Our goal here is a minimum direct gap of 2.73 eV for SiGeO4 (Cmmm), within 0.02 eV. We vary the biaxial strain in the (001) plane and calculate each setting with PBE in VASP. The settings we can actually compute are -0.8, 0, +0.8 and +1.6 %, and that is the full list.

The first run, at 0 %, gives 2.70 eV.
That is too low, and one run doesn't tell us which way to go, so we try −0.8 % next, which gives 2.79 eV.
No setting does the job. The neighbours −0.8 % and 0 % bracket 2.73 eV, but both miss the tolerance. Of the two, 0 % gets nearest, with 2.70 eV. Interpolating linearly between them, we would hit 2.73 eV at about −0.27 %.